Crystals of space group R-3m that contain platinum screened for a target degree of spin polarisation near the Fermi level

Out of 11 crystals of space group R-3m that contain platinum, one with a degree of spin polarisation near the Fermi level of 39.6 % is wanted, within 2.0 %. The degree of spin polarisation near the Fermi level of each candidate is calculated separately, with PBE in SIESTA 5.4.2. Structural relaxation was done in advance with PBEsol, and these calculations start from the relaxed structures. The following table gives the mean atomic mass of every candidate. These values are known beforehand.

| candidate | mean atomic mass (u) |
|---|---|
| CoNi2Pt | 92.8 |
| Ni2PdPt | 104.7 |
| MnCoPt6 | 160.5 |
| Co2Ni2Pt | 86.1 |
| Hf2FePt3 | 166.3 |
| Zr2FePt3 | 137.3 |
| MnAl2FePt4 | 118.1 |
| MnAl2Pt4Ir | 135.2 |
| CoNiPt4Ru2 | 137.5 |
| MnAl2CoPt4 | 118.5 |
| Fe3Ni4Pt | 74.7 |

Among crystals of space group R-3m that contain platinum, a higher mean atomic mass has mostly gone together with a lower degree of spin polarisation near the Fermi level in earlier results, and the search uses this to choose the next candidate.

A first calculation for MnCoPt6 gives a degree of spin polarisation near the Fermi level of 23.7 %. That is too low. A candidate with a lower mean atomic mass is needed, so CoNiPt4Ru2 (137.5 u) comes next and gives 21.4 %. The result for CoNiPt4Ru2 moved away from the target, against the rule of thumb, so the mean atomic mass does not settle the matter on its own. The search continues. Since the value is too low, the next choice is MnAl2FePt4, with a lower mean atomic mass of 118.1 u. The result is 40.4 %. This is the crystal the search was looking for.